We search 12 crystals that contain silicon for a minimum direct gap of 1.7 eV, with a tolerance of 0.1 eV, calculating one candidate at a time with PBE in GPAW 26.7.0.

The following table gives the volume per atom for each candidate, as found in earlier calculations.

| candidate | volume per atom (Å³) |
|---|---|
| Zr2HfSiO8 (P-4m2) | 10.9 |
| Si2Ge3Sn (Imm2) | 24.4 |
| Si4GeSn (Imm2) | 23.3 |
| ZrSiC2 (R3m) | 13.4 |
| Mg3Si2SnN6 (P31m) | 12.0 |
| Si3SnO8 (C2) | 16.2 |
| SiGeSn4O8 (P3m1) | 16.7 |
| Si3Ge (Pmma) | 21.3 |
| RuSi (P2_13) | 13.3 |
| Si7Ge (Cmm2) | 22.1 |
| Si13Ge3 (Pm) | 21.1 |
| SiGe4 (C2/m) | 23.2 |

Among crystals that contain silicon, a larger volume per atom has mostly gone with a smaller minimum direct gap in earlier results. This helps us decide which candidate to try. The search begins with Mg3Si2SnN6, for which the result is 0.4 eV. To bring the value up, we pick a crystal with a smaller volume per atom: Zr2HfSiO8, at 10.9 Å³. This gives 1.7 eV. This crystal meets the requirement, so no further candidates need to be checked.